Matching a target volume per atom in Sr3Zr2Nb2O12 (R-3m) by varying the share of Sr replaced by Ba

The share of Sr replaced by Ba is sought at which the volume per atom of Sr3Zr2Nb2O12 (R-3m) reaches 14.58 Å³, within 0.03 Å³. This is answered by calculations with SevenNet-l3i5 in SevenNet 0.13.0. Only the settings 0, 33.3, 66.7 and 100 % are available for runs.

The search is started at 33.3 %. The result is 14.77 Å³. This result is too high. To find the direction, a second run is needed. At 100 %, it gives 15.12 Å³. The last step went the wrong way. So the next run is made on the other side, at 0 %. It gives 14.57 Å³. The target of 14.58 Å³ is therefore reached within the tolerance. The search stops here. Interpolated between runs, the exact value 14.58 Å³ would lie at about 1.7 %.